Which of 11 crystals that contain nitrogen has a density of 5.0 g/cm³, within 0.3 g/cm³? Density is calculated for one candidate at a time with LDA in SIESTA. Known values of mean atomic mass for all candidates:

```
candidate   structure  mean atomic mass (u)
Sc3AlB2N6          Cm                  22.3
Sc2Ga2InN5        R3m                  41.4
Zr4NbN5          R-3m                  52.8
HfTi2N3          C2/m                  52.7
Y3Sc2Al3N8         Cm                  34.4
Zr2SN            R-3m                  57.1
ZrHf3N4          C2/m                  85.3
TaNbCN         Pmn2_1                  75.0
CdSiN2          P-6m2                  42.1
Sc4AlN5          C2/m                  27.7
Ta2N             R-3m                 125.3
```

The choice of the next candidate follows a trend seen in earlier results for crystals that contain nitrogen: a higher mean atomic mass mostly comes with a higher density.

Ta2N is calculated first. Result: 16.2 g/cm³. Too high. Next candidate with a lower mean atomic mass: CdSiN2 (42.1 u), result 5.1 g/cm³. This is the crystal being searched for, and the search ends.